We are looking among 8 crystals that contain antimony for one with an elastic constant C44 of 21 GPa, to within 1 GPa. Each candidate is calculated separately with PET-OMAD-S in UPET 0.3.1. The following table collects the mean nearest-neighbour distance of the candidates from earlier calculations.

```
candidate,structure,mean nearest-neighbour distance (Å)
ZnSiSb2,P3m1,2.58
GaHgSbTe,R3m,2.68
NaAg4Sb2,R-3m,2.86
NaSrSb,half-Heusler,3.27
AlGa2Sb2As,P3m1,2.55
Ga6Sb2AsP3,P3m1,2.42
Ga3SbPN,P3m1,2.21
PbSb2O6,P-31m,2.07
```

Earlier results for crystals that contain antimony show that those with a larger mean nearest-neighbour distance mostly have a lower elastic constant C44. We use this to guide the choice among the candidates. First up is NaSrSb, with a result of 9 GPa. That is too low, so next we take a crystal with a smaller mean nearest-neighbour distance: GaHgSbTe, whose mean nearest-neighbour distance is 2.68 Å. It gives 17 GPa. Fitting a straight line to the last two results gives an estimated mean nearest-neighbour distance of 2.39 Å. Ga6Sb2AsP3, at 2.42 Å, is the best match left. It yields 32 GPa. A linear estimate from the last two results points to a mean nearest-neighbour distance of about 2.61 Å. The closest remaining candidate is ZnSiSb2, at 2.58 Å. It gives 22 GPa. That meets the target of 21 GPa within the tolerance, and the search stops here.